Target: a density of 9.393 g/cm³, within 0.200 g/cm³. Candidates: 9 crystals of space group R3m that contain carbon. Method: r2SCAN in VASP, one calculation at a time.

Candidates and their known mean atomic mass:

| candidate | mean atomic mass (u) |
|---|---|
| Nb5Ge2SnC2 | 75.3 |
| Ti4VC2N3 | 30.8 |
| NbVCN | 42.5 |
| Ti2TaNbC4 | 52.2 |
| Ti2Ta2NbC5 | 61.1 |
| Hf5AlSiC3 | 98.4 |
| WGeC2 | 70.1 |
| TaVMoC2 | 70.4 |
| Si2C3 | 18.4 |

For crystals of space group R3m that contain carbon, a higher mean atomic mass mostly goes with a higher density. We use this to pick the next candidate.

First candidate: Hf5AlSiC3, giving 10.691 g/cm³. Too high. Next comes a crystal with a lower mean atomic mass, TaVMoC2 (70.4 u). Result: 10.181 g/cm³. Linear estimate from the last two results: a mean atomic mass of about 27.1 u. The nearest remaining candidate is Ti4VC2N3 (30.8 u). Result: 5.356 g/cm³. A straight line through the last two results puts the target at a mean atomic mass of about 63.9 u. Of the candidates left, Ti2Ta2NbC5 comes nearest, at 61.1 u. It gives 9.387 g/cm³. This crystal matches the target 9.393 g/cm³. The search stops after four runs.